Here it is shown how one of 11 crystals that contain arsenic can be found with a Young's modulus within 2.0 GPa of 88.7 GPa. Each calculation is made with PET-MAD-S 1.6 in UPET 0.3.1 and covers a single candidate. For each candidate, the mean nearest-neighbour distance has been calculated before. The values are as follows.

```
candidate            mean nearest-neighbour distance (Å)
AlGaIn2SbAs3 (Pmm2)                                2.548
GaIn4As2P3 (R3m)                                   2.530
AlGa2BiAs2 (I-4m2)                                 2.525
Ga4As3P (Amm2)                                     2.412
AlInBiAs (Pmm2)                                    2.615
Al2AsP (Ima2)                                      2.398
Ga2InSb2As (Imm2)                                  2.610
MgSnAsP (R3m)                                      2.552
Sc2AlGaAs4 (P4/mmm)                                2.688
MgCd2AsP (P3m1)                                    2.694
AlBSbAs (P1)                                       2.245
```

From earlier results it is known that, for crystals that contain arsenic, the Young's modulus is mostly lower when the mean nearest-neighbour distance is larger. This rule, which is limited to crystals that contain arsenic, is followed here.

The search is started with Ga4As3P. Its Young's modulus comes out as 104.6 GPa.

The value is too high. The next candidate is therefore AlGa2BiAs2, whose mean nearest-neighbour distance of 2.525 Å is larger, and 89.0 GPa is found for it.

Since the result is close enough to the target, 88.7 GPa, this crystal is taken as the answer.